Target: a density of 5.40 g/cm³ for Ge (P6_3/mmc), within 0.01 g/cm³. The setting varied is biaxial strain in the (10-10) plane, and each run is carried out with Tersoff in LAMMPS. The workflow supports runs at the following settings only: -2.4, -1.6, -0.8 and 0 %.

The first run, at -2.4 %, gives 5.53 g/cm³. Because stretching a crystal usually lowers its density and the current value is too high, the workflow selects -1.6 % as the next setting. It returns 5.46 g/cm³. The last two runs, joined by a straight line, point to about -0.91 %. Running at the nearest available setting, -0.8 %, gives 5.40 g/cm³. The value of 5.40 g/cm³ at -0.8 % is within tolerance, so the search is complete after three runs.